Density among crystals that contain phosphorus

The question considered here is which of 14 crystals that contain phosphorus has a density of 4.655 g/cm³, within 0.090 g/cm³. The density is calculated for one candidate at a time with HSE06 in VASP 6.6.1.

The following table gives the mean atomic mass of every candidate, which is available beforehand:

| candidate | structure | mean atomic mass (u) |
|---|---|---|
| CdSiP2 | I-42d | 51 |
| ZnSnAsP | I2_12_12_1 | 72 |
| LiIn3P2Te2 | P-4m2 | 84 |
| TaP | rock salt | 106 |
| AlGaIn3P5 | C222_1 | 60 |
| B4SbP3 | I-42m | 32 |
| CdP2 | Pna2_1 | 58 |
| CsNa2P | Heusler | 52 |
| Ga2SbP | Pmc2_1 | 73 |
| Al8Ga2SbAs5P4 | C2 | 49 |
| ZnPCN | Fdd2 | 31 |
| AlBPN | P3m1 | 21 |
| PNO | Cc | 20 |
| Al4InSb4P | I-4 | 74 |

The choice follows a trend seen in earlier results for crystals that contain phosphorus, in which a higher mean atomic mass mostly goes with a higher density. AlBPN is calculated first and gives 3.019 g/cm³. Since the value is too low, Al8Ga2SbAs5P4 is calculated next, its mean atomic mass (49 u) being higher. The result is 3.627 g/cm³. The last two results, joined by a straight line, suggest a mean atomic mass of about 96 u. Among the candidates not yet calculated, TaP (106 u) is closest. It gives 11.144 g/cm³. A straight line through the last two results places the target at a mean atomic mass of about 57 u. Of the remaining candidates, CdP2 comes nearest (58 u), and it gives 4.120 g/cm³. According to a linear estimate, a mean atomic mass of approximately 62 u should meet the target. The nearest of the remaining crystals is AlGaIn3P5, whose mean atomic mass is 60 u, and the calculation gives 4.225 g/cm³. Being too low, this result points to a crystal with a higher mean atomic mass. The choice falls on ZnSnAsP (72 u), which yields 5.007 g/cm³. The search ends without a match. From the results so far and the rule that guided the search, the wanted crystal should have a mean atomic mass between 60 u and 72 u. None of the untried candidates falls in that range. The closest result was that of ZnSnAsP, at 5.007 g/cm³.